Among 8 crystals of space group R3c that contain oxygen, I looked for one with a band gap of 1.7 eV within 0.1 eV, calculating the band gap with LDA in GPAW for one candidate at a time.

Earlier calculations provide the volume per atom for each of the candidates. These values are collected in the table below.

```
candidate  volume per atom (Å³)
ZnSnO3                   10.832
NaSbO3                   11.081
LuAlO3                    9.766
GaInO3                   10.810
ScGaO3                   10.388
LiTaO3                   10.221
LiNbO3                   10.154
NaBiO3                   12.694
```

I chose candidates using a trend seen in earlier results for crystals of space group R3c that contain oxygen: those with a larger volume per atom mostly have a smaller band gap.

1. I started the search with LuAlO3, whose band gap came out as 5.3 eV.
2. The value exceeds the target. I therefore chose a candidate with a larger volume per atom, namely NaSbO3 (11.081 Å³), and obtained 1.7 eV.

The crystal thus meets the criterion, and the search was complete after two runs.